The density of states near the Fermi level of 12 crystals that contain vanadium is computed candidate by candidate at the PBE level in Quantum ESPRESSO 7.5 until a value of 0.45 states/eV per atom within 0.02 states/eV per atom is obtained. The mean nearest-neighbour distance of each candidate, as known from earlier calculations, is listed in the following table.

| candidate | structure | mean nearest-neighbour distance (Å) |
|---|---|---|
| YVO3 | cubic perovskite | 2.07 |
| V2PC | P4/mmm | 2.25 |
| Nb2VN3 | Cm | 2.15 |
| V3CrO6 | R3m | 1.75 |
| Ti2VSi5Ge | I4mm | 2.63 |
| VO2 | P4_2/mnm | 1.92 |
| V2SiGe | Pmmm | 2.51 |
| VZn3 | Cu3Au type | 2.70 |
| VPt3 | Cu3Au type | 2.77 |
| V2W3N5 | P-6m2 | 2.14 |
| NbVBC | R3m | 2.16 |
| ZrVN2 | P-6m2 | 2.15 |

For crystals that contain vanadium, it is known from earlier results that the density of states near the Fermi level is mostly higher where the mean nearest-neighbour distance is larger. This relation is applied when candidates are chosen.

For VPt3, chosen as the starting candidate, the density of states near the Fermi level is found to be 1.13 states/eV per atom.

The value exceeds the target, so a candidate with a smaller mean nearest-neighbour distance is chosen. For VO2 (1.92 Å), 0.51 states/eV per atom is obtained.

A linear estimate from the last two results puts the target near a mean nearest-neighbour distance of 1.84 Å. The nearest remaining candidate, V3CrO6, with 1.75 Å, yields 0.45 states/eV per atom.

This result is within the tolerance, so this crystal was identified as the one sought.